Task: find which of 11 crystals with the cubic Laves structure has a linear thermal expansion coefficient at 300 K of 11.24 ×10⁻⁶/K, within 0.20 ×10⁻⁶/K. Linear thermal expansion coefficient at 300 K is calculated one candidate at a time with PBEsol in VASP 6.6.1.

For each candidate, the shear modulus is available from earlier calculations. The values are as follows.

```
candidate  shear modulus (GPa)
LuRh2                    80.19
HfW2                     97.81
CaPd2                    44.23
SrPd2                    38.26
CaNi2                    47.31
BaPd2                    31.66
CaAl2                    45.01
YAl2                     63.66
LuNi2                    60.08
Cu2Pt                    69.13
BaPt2                    49.39
```

For crystals with the cubic Laves structure, earlier results link a higher shear modulus to a smaller linear thermal expansion coefficient at 300 K in most cases. This trend guides which candidate comes next.

LuRh2 is calculated first and gives 8.67 ×10⁻⁶/K.

To raise the value, YAl2 (shear modulus 63.66 GPa, so lower) is tried: 11.29 ×10⁻⁶/K.

The target is met within the tolerance, and this crystal ends the search.